Here there are 13 crystals that contain zirconium, and the goal is the one whose volume per atom comes to 14.491 Å³, within 0.300 Å³. Each candidate is calculated separately with PBEsol, using the unnamed code.

To guide the choice, this is the mean atomic mass of every candidate, already known:

```
candidate   structure  mean atomic mass (u)
Zr2S3O         Pmc2_1                 49.10
ZrNbSi2        P2_1/m                 60.08
ZrHf2SiC4        P3m1                 65.54
ZrHfTi2N4      P4/mmm                 52.68
LiZrC4            P-1                 24.37
SrZrTi2O6      P4/mmm                 37.06
Zr2SiN3         P-3m1                 42.09
Zr3HfNb4N8      P-6m2                 58.49
ZrWSi2          P-6m2                 82.81
ZrHfO4           Cmmm                 55.62
ZrTiNi2Ge2      P-4m2                 66.96
Zr4C3O           R-3m                 52.12
ZrTiGe2         P-6m2                 71.09
```

Earlier results for crystals that contain zirconium show that a higher mean atomic mass mostly goes with a larger volume per atom, and we use that to pick the next candidate.

The first calculation is for ZrWSi2, and the result is 17.007 Å³. We're above the target, so we pick ZrTiNi2Ge2, whose mean atomic mass of 66.96 u is lower. That gives 15.546 Å³. Following a straight line through the last two results lands at a mean atomic mass near 55.51 u. ZrHfO4, at 55.62 u, is the nearest remaining match, and it gives 12.596 Å³. A straight line through the last two results puts the target at a mean atomic mass of about 62.90 u. Among the candidates left, ZrHf2SiC4 comes nearest with 65.54 u, and it gives 14.367 Å³. That settles it: this crystal is the one we were looking for.